To find the biaxial strain in the (100) plane that gives ZrHf3O8 (Pmm2) a volume per atom of 11.04 Å³ (within 0.02 Å³), I ran UPET with PET-MAD-S 1.6 at several settings. We can only run it at -1.6, -0.8, 0, +0.8 and +1.6 %.

I started at +1.6 %. That gave 11.38 Å³. The value is too high. From physics, stretching a crystal usually gives it more volume. So the next run uses +0.8 %. The result is 11.27 Å³. From the last two runs, a linear estimate gives roughly -0.87 %. So I ran -0.8 %, the nearest setting. That gave 11.05 Å³. This lies within the tolerance of the target. The search took three runs.